**Finding the thickness of a film with (100) faces that gives CoRh (C2/m) its wanted mean nearest-neighbour distance**

The aim is to find the thickness of a film with (100) faces at which CoRh (C2/m) attains a mean nearest-neighbour distance of 2.4366 Å, to within 0.0030 Å. Calculations with PBEsol in the unnamed code provide the answer. We restrict the runs to 4.2, 8.3, 12.5 and 16.6 Å, and no intermediate settings are computed.

Starting at 16.6 Å, we find 2.5008 Å. With the first run at the edge of the range and its value too high, every remaining candidate lies on one side. The search turns to 12.5 Å and obtains 2.4932 Å. We continue in the same direction to 4.2 Å, since the last step did not go far enough. It gives 2.4379 Å. This meets the target of 2.4366 Å within the tolerance, so no further runs are needed.